This section searches 15 crystals of three elements for one whose effective electron mass is 0.942 mₑ, within 0.050 mₑ. Each candidate is calculated in turn with r2SCAN in VASP. The crystal structures had been relaxed with PBEsol before these calculations. For each candidate, the band gap is already known from earlier calculations and is given below.

```
candidate         band gap (eV)
In2CdSe4 (I-4)            1.392
Na2PtH4 (I4/mmm)          2.522
ZnSiO3 (R32)              3.962
YInN2 (Cm)                1.684
LaAl3O6 (P3m1)            2.918
AlInO3 (R3c)              3.100
NaSbF6 (Fm-3m)            5.832
Zr3Si3N8 (P-6)            2.519
ScAl5N6 (P3m1)            3.447
SrZrO3 (P4mm)             3.948
LaLuO3 (Pnma)             4.761
Si3Pb3N8 (Pm)             0.466
Li5AgCl6 (P-3m1)          3.957
TaSbO5 (Amm2)             1.801
Al2PbS4 (Cccm)            3.095
```

Among crystals of three elements, a larger band gap has mostly gone with a larger effective electron mass in earlier results, and the search uses this as a guide. For the first candidate, Al2PbS4, the calculated effective electron mass is 0.574 mₑ. The result lies below the target. The next candidate therefore has a larger band gap: ZnSiO3, at 3.962 eV, which gives 0.333 mₑ. The result for ZnSiO3 moved away from the target, against the rule of thumb, so the band gap is not all that counts. The search continues. With the value too low, a candidate with a larger band gap follows. NaSbF6, whose band gap is 5.832 eV, gives 0.943 mₑ. The search ends here, as this crystal is the one that was looked for.